Screening crystals of four elements for a particular minimum direct gap

Among 9 crystals of four elements, the search is for a crystal with a minimum direct gap of 0.258 eV, allowing 0.040 eV. Each candidate's minimum direct gap is computed in turn with rVV10 in VASP. Previous calculations have established the mean nearest-neighbour distance of all the candidates, which are summarised in the table below.

| candidate | structure | mean nearest-neighbour distance (Å) |
|---|---|---|
| InGeSb3S7 | P3m1 | 2.7080 |
| WMoTeS3 | P2_1/m | 2.4902 |
| ZrHfPb2O6 | P4mm | 2.1586 |
| GaB3As2N2 | Pmm2 | 1.6462 |
| InBi2SbS6 | R3m | 2.7504 |
| SnBiSbTe4 | R3m | 3.1498 |
| GaInSeS | P-6m2 | 2.5482 |
| HfPtPbO4 | I4mm | 2.0424 |
| Ga2B2AsN3 | Pmm2 | 1.7297 |

Earlier results for crystals of four elements show that those with a larger mean nearest-neighbour distance mostly have a smaller minimum direct gap, and this guides the choice among the candidates.

Calculated first, InGeSb3S7 has a minimum direct gap of 0.538 eV.

Too high, then. Moving to a larger mean nearest-neighbour distance leads to InBi2SbS6 (2.7504 Å), for which the calculation returns 0.604 eV.

The result for InBi2SbS6 moved away from the target, against the rule of thumb, so the mean nearest-neighbour distance is evidently not all that counts. The search continues. With the value above the target, SnBiSbTe4 is chosen for its larger mean nearest-neighbour distance of 3.1498 Å. Its result is 0.228 eV.

This crystal is therefore the one sought, and the search ends here.